At which pressure does the change in volume per atom of FeCo (Cmmm) reach -0.9 %, within 0.1 %? This is answered with PBEsol calculations in VASP 6.6.1. The available settings are limited to 2, 4, 6 and 8 GPa.

Run 1 at 8 GPa yields -3.4 %. The first run used the setting at one end of the range, and its value came out too low. That leaves only the settings on one side, so 6 GPa is tried next. It gives -2.6 %. The last two runs, joined by a straight line, put the target near 1.7 GPa. The run at 2 GPa, the closest setting available, gives -0.9 %. The target was -0.9 %. This result is within tolerance, and the search stops here.